Calculations with SCAN in VASP 6.6.1 are used to find the share of Bi replaced by Sb at which PtBi2 (Pa-3) attains a density of states near the Fermi level of 0.288 states/eV per atom, to within 0.007 states/eV per atom. The crystal structures were relaxed beforehand with r2SCAN. Runs can be carried out at 0, 12.5, 62.5, 87.5 and 100 %, and at no other setting.

The first run, at 0 %, gives 0.303 states/eV per atom.

The value from the first run, made at the end of the available range, is too high. The search accordingly moves to the settings that remain on one side, beginning with 12.5 %, which gives 0.286 states/eV per atom. The target of 0.288 states/eV per atom is thereby met within the tolerance, and the search ends after two runs.